Target: an ionisation energy of 4.66 eV, within 0.10 eV, for one of 10 films with (110) faces that contain silicon. Calculations are done one at a time with PBEsol in GPAW. Structures used here were first relaxed at the PBE level. The table below gives the band gap of the candidates as found in earlier calculations.

| candidate | crystal structure | film | band gap (eV) |
|---|---|---|---|
| LiSi2N3(110) | Cmc2_1 | 13.8 Å | 3.7 |
| In2Si2O7(110) | C2/m | 15.7 Å | 2.1 |
| HfSiO4(110) | I4_1/amd | 11.7 Å | 4.4 |
| SiO2(110) | C222_1 | 13.2 Å | 1.6 |
| SiC(110) | zinc blende | 15.4 Å, H-capped | 1.6 |
| CdSiAs2(110) | I-42d | 8.5 Å | 0.8 |
| Y2Si2O7(110) | C2/m | 16.3 Å | 4.2 |
| SiS2(110) | I-42d | 12.0 Å | 2.4 |
| SiSn(110) | zinc blende | 6.4 Å, H-capped | 1.3 |
| Si(110) | diamond | 17.4 Å, H-capped | 0.7 |

For films with (110) faces that contain silicon, earlier results link a larger band gap with a higher ionisation energy in most cases. Candidates are picked with this in mind. Beginning with CdSiAs2(110) gives 5.14 eV. To bring the value down, Si(110) is chosen (band gap 0.7 eV, smaller). Result: 4.60 eV. Match found. The search ends with this crystal.